Screening crystals that contain sulfur for a target density

This study searches among 16 crystals that contain sulfur for one with a density of 6.97 g/cm³, to within 0.10 g/cm³, calculating candidates one by one with PBE in VASP.

The following table lists the candidates together with their known mean atomic mass.

| candidate | structure | mean atomic mass (u) |
|---|---|---|
| Mg6HgS7 | R-3m | 41 |
| Mn2CdS4 | spinel | 50 |
| ZrTiS4 | Pmmn | 45 |
| Sc2GeS4 | I-4m2 | 42 |
| La2S2O | Pnma | 72 |
| VAu3Se3S | R3m | 114 |
| Al2CS | R-3m | 25 |
| Cd4Se3S | Pm-3m | 90 |
| Ge2CSO | Cc | 41 |
| Sc2GeSe3S | Imm2 | 62 |
| Zn2SeS | Cm | 60 |
| Zn5CdS6 | P3m1 | 53 |
| TaCu3S4 | P-43m | 62 |
| Be4TeS7 | F-43m | 32 |
| Ge2Sb2TeSe2S2 | Cm | 82 |
| Be5TeS4 | I-4m2 | 30 |

In earlier results for crystals that contain sulfur, candidates with a higher mean atomic mass have mostly had a higher density. This is used here to narrow the choice.

For Zn5CdS6, the first candidate, the result is 4.14 g/cm³.

As the result falls short of the target, we turn to a crystal with a higher mean atomic mass, namely VAu3Se3S (114 u), which yields 6.93 g/cm³.

This crystal is therefore the one that was looked for, and the search ends here.